Finding the share of Sr replaced by La at which Sr3In (Fm-3m) reaches a target mean nearest-neighbour distance

For Sr3In (Fm-3m), which share of Sr replaced by La brings the mean nearest-neighbour distance to 3.5656 Å? We accept a result within 0.0100 Å. Calculations are done with RPBE, using SIESTA. Only 0, 33.3, 66.7 and 100 % can be used as settings.

The first run is at 33.3 %. It gives 3.7380 Å. The result lies above the target. To see which way to move, we run at 100 %. The value there is 3.5701 Å. The tolerance is met, and no further run is needed.